We search for the pressure at which the c-axis phonon-limited electron mobility at 300 K of KYS2 (R-3m) reaches 49.07 cm²/(V s) within 1.00 cm²/(V s), computing each run with PBEsol in Quantum ESPRESSO. For the mobility, the bands were fitted to HSE06 in VASP, and the electron–phonon couplings come from a GGA in Quantum ESPRESSO. Runs are possible only at 0, 2, 4 and 6 GPa, and the search therefore stays within this set.

At 0 GPa, the first calculation yields 28.07 cm²/(V s). The value from the first run is too low. That run used an extreme setting, so the search moves to the one side left open and tries 4 GPa. The result is 42.00 cm²/(V s).

A linear estimate from the last two runs places the target near 6.0 GPa. We run at 6 GPa, the closest setting available, and obtain 49.55 cm²/(V s). This lies within the tolerance, and the search ends after three runs.